### A target density of states near the Fermi level among crystals that contain zirconium

Which of 8 crystals that contain zirconium has a density of states near the Fermi level of 1.2 states/eV per atom, within 0.1 states/eV per atom? To find out, we calculate the density of states near the Fermi level with PBE in SIESTA 5.4.2, one candidate at a time.

We begin with what earlier calculations tell us: the volume per atom of every candidate, shown in the table below.

```
candidate	structure	volume per atom (Å³)
ZrNiPtSi2	I-4m2	15.17
Zr4CN3	Pm-3m	12.41
ZrHf	CsCl type	22.68
ZrHf2C2N	P3m1	12.52
ZrSiGe	F222	17.59
Zr7Nb2	P-6m2	22.09
Zr2Nb2ReW	C2/m	19.23
Zr2TiN3	I4/mmm	11.51
```

Among crystals that contain zirconium, earlier results show that the density of states near the Fermi level is mostly higher when the volume per atom is larger. This guided which candidate we tried. First we calculate ZrHf, which gives 1.8 states/eV per atom. This is too high, so we next take a crystal with a smaller volume per atom: Zr2Nb2ReW, whose volume per atom is 19.23 Å³. It gives 0.6 states/eV per atom. A straight line through the last two results puts the target at a volume per atom of about 20.95 Å³. Of the candidates left, Zr7Nb2 comes nearest, with 22.09 Å³, and it gives 1.2 states/eV per atom. This crystal is therefore the one we set out to find, with 1.2 states/eV per atom as the target, and no further candidates needed checking.